**Finding the thickness of a film with (110) faces at which CaH2 (fluorite) reaches a target ionisation energy**

Using PBEsol in GPAW, we search for the thickness of a film with (110) faces at which the ionisation energy of CaH2 (fluorite) equals 2.86 eV to within 0.03 eV. Here the choice is limited: a run can be performed at 5.7, 11.4, 17.1 and 22.8 Å, and at no other setting.

The first run, at 5.7 Å, gives 3.12 eV.

The first run was made at one end of the range of settings, and its value came out too high. Only settings on one side of it are left to try, so we turn next to 11.4 Å, which gives 2.87 eV.

Since this is within the tolerance of the target, the search ends at this point.